The band gap of 10 crystals of four elements is calculated one candidate after another with PBE+D4 in CP2K, until one is within 0.10 eV of 1.74 eV.

The table below lists the formation energy of each candidate, taken from earlier calculations.

| candidate | formation energy (eV/atom) |
|---|---|
| GaInSbAs (Pm) | -0.125 |
| GaInSbN (Pm) | 0.065 |
| ZnCd5Se3S3 (P3m1) | -0.639 |
| NaAg2PS4 (P-42c) | -0.488 |
| AlGa2As2P (Imm2) | -0.390 |
| Ga3SbAsP (Cm) | -0.250 |
| Al2GaInN4 (Pm) | -0.891 |
| Rb2NaBiF6 (P4/mmm) | -2.588 |
| AlBBiAs (P3m1) | 0.229 |
| NaLiCO3 (C2/m) | -1.749 |

For crystals of four elements, earlier results indicate that the band gap is mostly smaller when the formation energy is higher. This rule guided the next choice.

For the first candidate, Ga3SbAsP, the result is 0.32 eV. Because the result is too low, Al2GaInN4 is calculated next, as its formation energy of -0.891 eV/atom is lower. It gives 1.69 eV. This is the crystal being searched for, and the search ends after two runs.